Screening crystals that contain fluorine for a target longitudinal speed of sound

Which of 12 crystals that contain fluorine reaches a longitudinal speed of sound of 6.582 km/s, within 0.100 km/s? PET-MAD-S 1.6 calculations in UPET test one candidate at a time. Known mean atomic mass of the candidates:

```
candidate          structure  mean atomic mass (u)
LiAgF2                    Cm                 38.20
NaMgF3                  Pnma                 20.86
CsPbIF2                 Pmmm                101.00
SnPbF4                P4/mmm                 66.98
CaSiF6                 Fm-3m                 22.77
Ca3AsF3                Pm-3m                 36.02
RbKCd2F6               Fm-3m                 46.34
Mo2P3F3                 Cmmm                 42.73
K2CaMgF6               Fm-3m                 25.66
CsPbF3      cubic perovskite                 79.42
Zr2Pb2N3F3              Pmmm                 69.59
AlAgPt2F12               P-1                 47.06
```

Among crystals that contain fluorine, those whose mean atomic mass is higher have mostly shown a lower longitudinal speed of sound in earlier results. The search uses this as a guide. First candidate: CsPbIF2, with a longitudinal speed of sound of 2.497 km/s. To go up, the next choice is Ca3AsF3, whose mean atomic mass of 36.02 u is lower. It gives 5.739 km/s. The result is too low. Next comes CaSiF6, whose mean atomic mass is lower (22.77 u). It gives 6.579 km/s. This crystal is the one the search was looking for.